# A search among films with (11-20) faces for a wanted ionisation energy

We seek, among 15 films with (11-20) faces, a crystal with an ionisation energy of 2.528 eV. A deviation of 0.100 eV is accepted. Each candidate is calculated separately with PBEsol, using GPAW.

Earlier calculations give the band gap for every candidate. The following table lists them.

| candidate | crystal structure | film | band gap (eV) |
|---|---|---|---|
| Cs4CuRhC4(11-20) | P-3m1 | 8.4 Å | 0.62 |
| AlGa2As3(11-20) | P3m1 | 4.0 Å | 1.64 |
| Be2CdHgS4(11-20) | P3m1 | 5.6 Å | 2.07 |
| BN(11-20) | wurtzite | 10.2 Å | 3.98 |
| SrClF(11-20) | P6_3/mmc | 6.2 Å | 4.79 |
| Ca6Pb4S5F10(11-20) | – | 10 Å, Pb at the surface | 2.24 |
| Ga2BiAs(11-20) | R3m | 8.5 Å | 0.55 |
| LaLuCO(11-20) | R3m | 3.6 Å | 0.39 |
| CdS(11-20) | wurtzite | 6.2 Å | 2.01 |
| Ge5Sn(11-20) | P3m1 | 6.2 Å, H-capped | 1.03 |
| Al2B3SbN6(11-20) | – | 9 Å, Sb at the surface | 3.05 |
| Ga2In2SbAsP2(11-20) | – | 8 Å, Sb at the surface | 1.31 |
| AlBP2(11-20) | P3m1 | 7.0 Å | 1.11 |
| SiGe(11-20) | R-3m | 5.9 Å, H-capped | 1.40 |
| Zn2SeS(11-20) | R3m | 7.8 Å | 2.17 |

For films with (11-20) faces, earlier results indicate that the band gap and the ionisation energy tend to rise together. This informs which candidate to try.

The first candidate is BN(11-20). Its ionisation energy comes out as 6.646 eV.

Too high. We move to a smaller band gap and select LaLuCO(11-20), with 0.39 eV. There the value is 2.482 eV.

The search is complete after two runs. This is the crystal sought.